## Finding a crystal with a chosen lattice parameter a among crystals of space group Pm-3n

Using PET-OMat-S in UPET, we calculate the lattice parameter a of 12 crystals of space group Pm-3n, one at a time, until we find one at 4.897 Å within 0.020 Å.

The following table gives the known mean atomic mass for every candidate.

```
candidate  mean atomic mass (u)
Ti3Au                     85.14
Nb3Ge                     87.84
Mo3Si                     78.98
V3Ir                      86.26
V3Pd                      64.81
Nb3As                     88.41
Ga3Au                    101.53
Zr3Au                    117.66
Ta3Ge                    153.87
V3Ni                      52.88
V3Pt                      86.98
Nb3Sb                    100.12
```

Earlier results for crystals of space group Pm-3n show that those with a higher mean atomic mass mostly have a larger lattice parameter a as well. We use this to guide the choice among the candidates.

The first candidate is V3Pd, and its lattice parameter a comes out at 4.804 Å.

That is too low, so next we take a crystal with a higher mean atomic mass: Mo3Si, whose mean atomic mass is 78.98 u. It gives 4.904 Å.

With that, this crystal meets the target of 4.897 Å, and no further candidates need checking.